This run series determines the pressure at which the lattice parameter a of HfNbN2 (P-6m2) reaches 3.052 Å, within 0.002 Å. Each run is a PBE calculation in Quantum ESPRESSO. Only the settings 0, 5, 10 and 15 GPa are available for runs.

Run one uses 5 GPa. It yields 3.035 Å.

The value so far is too low. Since pressure usually shortens the lattice parameters, the next setting is taken from the side this points to. That setting is 0 GPa. It gives 3.053 Å.

The target of 3.052 Å is reached within the tolerance. The search stops after two runs.